Which share of Ge replaced by Zr gives Si3Ge3N8 (Pm) a volume per atom of 11.503 Å³, within 0.100 Å³? This is determined with PBEsol in GPAW 26.7.0. The available settings are limited to 0, 33.3, 66.7 and 100 %.

The search starts at 33.3 %, with a result of 12.216 Å³. Too high. With one run the direction is unknown, so a second run is made at 0 %: 11.529 Å³. The result is within the tolerance, and the search stops.